# Screening crystals of space group Fm-3m for a chosen net spin moment per atom

Goal: find, among 11 crystals of space group Fm-3m, one with a net spin moment per atom of 0.39 μB (±0.02 μB). Each candidate is calculated in turn with LDA in Quantum ESPRESSO 7.5. Earlier calculations give the volume per atom of each candidate:

\begin{tabular}{lr}
\hline
candidate & volume per atom (Å³) \\
\hline
La2TiMnO6 & 11.036 \\
Au3Mo & 16.242 \\
La2MnRuO6 & 11.309 \\
Sr2FeCoO6 & 10.376 \\
Ba2FeCoO6 & 11.405 \\
La2MnCoO6 & 10.646 \\
FeCoPb2O6 & 10.606 \\
Ca2FeCoO6 & 9.813 \\
La2AlFeO6 & 10.454 \\
CoNi7 & 10.033 \\
Cr3Te & 13.064 \\
\hline
\end{tabular}

The choice uses a trend from earlier results for crystals of space group Fm-3m: where the volume per atom is larger, the net spin moment per atom is mostly smaller.

I started with Au3Mo. Its net spin moment per atom comes out as 0.09 μB.

Fell short. Next, Cr3Te, whose volume per atom is smaller at 13.064 Å³, gives 0.18 μB.

As the value fell short of the target, La2MnRuO6, whose volume per atom is smaller at 11.309 Å³, was calculated next and gave 0.39 μB.

This crystal fits, so the search stops.